## Locating a wanted ionisation energy among films with (010) faces

Which of 12 films with (010) faces reaches an ionisation energy of 6.967 eV, within 0.100 eV? To answer this, the ionisation energy is calculated with PBE in VASP, one candidate after another.

As a starting point, the table below collects the band gap of each candidate, as obtained in earlier calculations.

```
candidate          crystal structure             film  band gap (eV)
GeSnO4(010)                 P2_12_12           10.2 Å           1.33
BeCd2Se2S(010)                  Imm2            6.1 Å           1.32
Al3Ga2Sb2As3(010)                 Cm            6.3 Å           0.23
SiGe(010)                         Cm  4.0 Å, H-capped           2.03
ZrO2(010)                     Pca2_1           15.3 Å           3.29
RbAuBr3(010)                    C2/m           11.2 Å           0.99
Zn2SnO4(010)                    Pbam            4.9 Å           1.57
Ga4InSb2As3(010)                Imm2            8.5 Å           0.36
Cs3ClO(010)                     Pnma            4.5 Å           1.13
ZrTiN2O(010)                      Cc            5.4 Å           1.84
YTaO4(010)                      P2/c           16.6 Å           4.07
Ge2SiN4(010)                  P2_1/m            7.6 Å           0.90
```

The choice of candidates is guided by earlier results for films with (010) faces, in which the ionisation energy is mostly higher where the band gap is larger.

The first crystal calculated is Cs3ClO(010), which gives 2.196 eV. This falls short of the target, and the search therefore turns to a crystal with a larger band gap, namely YTaO4(010) (4.07 eV). Its result is 7.535 eV. The result lies above the target, so the next candidate should have a smaller band gap. This is ZrO2(010), whose band gap is 3.29 eV, and it yields 7.007 eV. It follows that this is the crystal being looked for, found after three runs.